This section finds the pressure at which ScPdSb (half-Heusler) has a minimum direct gap of 1.202 eV, within 0.008 eV. The runs use WC in Elk. These calculations start from structures relaxed with PBEsol. Values can be obtained at 0, 1.5, 3 and 6 GPa, but not in between.

Starting at 0 GPa, the value is 1.180 eV.

The opening run used the extreme setting at one end. Its result was too low. So the search moves inward to 1.5 GPa. This gives 1.221 eV.

Neither 0 GPa nor 1.5 GPa reaches 1.202 eV within the tolerance, though the target lies between their results. These two settings are neighbours, so no setting fits. Of the two, 1.5 GPa is closer, with 1.221 eV. A straight line through both results meets the target near 0.8 GPa.